The question here is which of 12 crystals of space group R3 has a density of 6.913 g/cm³, to within 0.200 g/cm³. We calculate the density for one candidate at a time with PBE in Quantum ESPRESSO 7.5. For every candidate, the mean atomic mass is known in advance and is listed below.

| candidate | mean atomic mass (u) |
|---|---|
| Ga4Ni3Pt | 81 |
| Ga3In3WO12 | 49 |
| MgZn5O6 | 37 |
| Hf6W6Bi3Sb | 183 |
| Li2HfWSe6 | 85 |
| Li2HfWS6 | 57 |
| Ni4Si3Ge | 49 |
| ScAlGaInS6 | 45 |
| Pd4Te3S5 | 81 |
| MnFeSb2O6 | 45 |
| Li2HfWO6 | 47 |
| ScGaBi2O6 | 63 |

Previous results for crystals of space group R3 point to a trend: a higher mean atomic mass mostly comes with a higher density. The search follows this trend.

For ScGaBi2O6, the first candidate, the calculated density is 7.831 g/cm³. The result is too high. Choosing a lower mean atomic mass, we take Ga3In3WO12, whose mean atomic mass is 49 u, and get 6.918 g/cm³. This is the crystal in question, found after two runs.